We are given 14 point defects in crystals that contain platinum. We look for one whose change in volume per atom equals -2.9 % to within 0.5 %. Each candidate is calculated separately with r2SCAN+rVV10 in VASP.

We already know the distance to the site's neighbours for every candidate from earlier calculations. They are collected in the following table.

| candidate | crystal structure | defect | mean distance to neighbours (Å) |
|---|---|---|---|
| Pt3Se5S | R3 | 20% Bi | 2.73 |
| PtTeS | P3m1 | 25% Sb | 2.68 |
| PtSn2Se5S | Cm | 20% As | 2.64 |
| PtSeS | P3m1 | 25% N | 2.23 |
| Pt3TeSe5 | P3m1 | 20% P | 2.42 |
| HfPt2SnSe8 | P2/m | Ga-doped, cell of 24 atoms | 2.62 |
| ZrPtTeS3 | P3m1 | 16.7% As | 2.47 |
| NiPtSi2 | Pmn2_1 | 25% In | 2.81 |
| CoNi2PtSi4 | Pm | 25% Ga | 2.50 |
| PtSnSe4 | P-3m1 | W-doped, cell of 24 atoms | 2.54 |
| FeCoNiPt | P2/m | 25% Zn | 2.62 |
| Pt4Se7S | Pm | 14.3% As | 2.50 |
| PtTe | R-3m | Au-doped, cell of 28 atoms | 2.73 |
| PtSe2 | CdI2 type | Fe-doped, cell of 27 atoms | 2.43 |

We can use a trend found in earlier results for point defects in crystals that contain platinum. In these crystals, the change in volume per atom is mostly larger where the distance to the site's neighbours is larger. That guides our choice.

1. We start with NiPtSi2 with 25% In. The calculation gives 10.5 %.
2. We are above the target. We therefore move to a smaller distance to the site's neighbours. The candidate Pt3TeSe5 with 20% P has 2.42 Å and gives -3.0 %.

That is close enough to -2.9 %. This crystal is our answer.